### Films that contain aluminium: screening for a target band gap

Which of 10 films that contain aluminium has a band gap of 0.7 eV, within 0.1 eV? We calculate the band gap one candidate at a time with PBEsol in GPAW 26.7.0. The table shows the mean nearest-neighbour distance of every candidate, taken from earlier calculations.

| candidate | crystal structure | film | mean nearest-neighbour distance (Å) |
|---|---|---|---|
| Li9Al4(001) | P-1 | 15.4 Å | 2.693 |
| Al3NiCu(11-20) | P3m1 | 4.1 Å | 2.424 |
| AlIn3As2P2(010) | Cm | 10.4 Å | 2.473 |
| AlGaS3(010) | Cm | 3.6 Å | 2.226 |
| GaAlAs2(11-20) | P3m1 | 12.0 Å | 2.440 |
| AlInCu(110) | Fmmm | 8.8 Å | 2.521 |
| AlCoRu(001) | Cmcm | 8.5 Å | 2.418 |
| Al3Sn(100) | I4/mmm | 6.4 Å | 2.953 |
| LiAlS2(11-20) | R3m | 5.6 Å | 2.229 |
| AlGa2As2P(11-20) | P3m1 | 8.0 Å | 2.398 |

Earlier results for films that contain aluminium show that those with a larger mean nearest-neighbour distance mostly have a smaller band gap, and this guides the choice.

1. For AlCoRu(001), the first candidate, we get 0.0 eV.
2. To bring the value up, we take AlGaS3(010), a crystal with a smaller mean nearest-neighbour distance of 2.226 Å. The result is 1.4 eV.
3. The linear estimate through the last two points is a mean nearest-neighbour distance of 2.322 Å. The nearest candidate still open is AlGa2As2P(11-20), with 2.398 Å. The result is 1.0 eV.

After three runs, the search stops here. The results point to a mean nearest-neighbour distance between 2.398 Å and 2.418 Å for the wanted crystal, yet no untried candidate lies in that interval. The nearest value comes from AlGa2As2P(11-20), with 1.0 eV.